### Which of the crystals of space group I-4m2 meets a target estimated Vickers hardness?

From a pool of 9 crystals of space group I-4m2, one candidate at a time is calculated with PET-OMat-S in UPET, with the goal of finding an estimated Vickers hardness of 3.70 GPa to within 0.10 GPa. The candidates are listed below together with their volume per atom, as obtained in earlier calculations.

| candidate | volume per atom (Å³) |
|---|---|
| Si4Ge5Sn | 23.4 |
| Ga3As2P | 22.8 |
| In3As2P | 28.6 |
| Si7Ge3 | 21.3 |
| Al2InAsP2 | 23.5 |
| Ga3In5Sb8 | 34.1 |
| AlIn2Sb2P | 30.9 |
| Al2InP2N | 18.2 |
| Al3As2P | 22.6 |

Earlier results for crystals of space group I-4m2 indicate that those with a larger volume per atom mostly have a lower estimated Vickers hardness, and this trend guides the choice of candidates.

We begin with Si4Ge5Sn, for which the estimated Vickers hardness is 6.62 GPa.

Since the result lies above the target, the next candidate should have a larger volume per atom. The choice is AlIn2Sb2P (30.9 Å³), giving 3.67 GPa.

The target is reproduced within the tolerance, and this crystal is accordingly selected.